## Ba3PbO (Pm-3m): finding the share of Ba replaced by Ca that gives a chosen formation energy

At what share of Ba replaced by Ca does the formation energy of Ba3PbO (Pm-3m) reach -1.642 eV/atom, within 0.010 eV/atom? Calculations with PBEsol in VASP answer this question. Runs are possible at 0, 33.3, 66.7 and 100 % and at no other setting.

The first run, at 33.3 %, gives -1.429 eV/atom. With the value above the target, a probe at 100 % follows. It returns -1.643 eV/atom.

This lies within the tolerance. The search ends here. By interpolation, a value of precisely -1.642 eV/atom corresponds to about 99.7 %.